Looking for the biaxial strain in the (0001) plane that gives Ti (hcp) a volume per atom of 17.84 Å³ (within 0.05 Å³). Using PW91 in VASP. We can compute at -1.5, 0, +1.5 and +3 % and at no other settings.

First calculation at 0 % gives 17.23 Å³. The result is too low. From physics, stretching a crystal usually gives it more volume. So the search goes to +1.5 %. It gives 17.53 Å³. From a straight line through the last two results: about +3.0 %. Nearest setting, +3 %, gives 17.84 Å³. Close enough to 17.84 Å³. Search done after three runs.

Run list, oldest first:

| strain (%) | volume per atom (Å³) |
|---|---|
| 0 | 17.23 |
| 1.5 | 17.53 |
| 3 | 17.84 |